## Reaching a target minimum direct gap in BaSn2PbO6 (P4/mmm) by adjusting the pressure

Which pressure gives BaSn2PbO6 (P4/mmm) a minimum direct gap of 2.9 eV, within 0.1 eV? Calculations with PBEsol, carried out in VASP 6.6.1, settle this. Runs can be carried out at 0, 5, 10 and 15 GPa, and at no other setting.

The search begins at 0 GPa, which yields 1.8 eV. The opening run, at an outermost setting, returned a value below the target. All remaining candidates lie on one side of it. The search continues with 10 GPa, which gives 2.5 eV. The last two runs define a straight line that meets the target at roughly 15.7 GPa. The setting 15 GPa lies closest to this. It gives 2.9 eV. This result is within the tolerance. No further run is needed.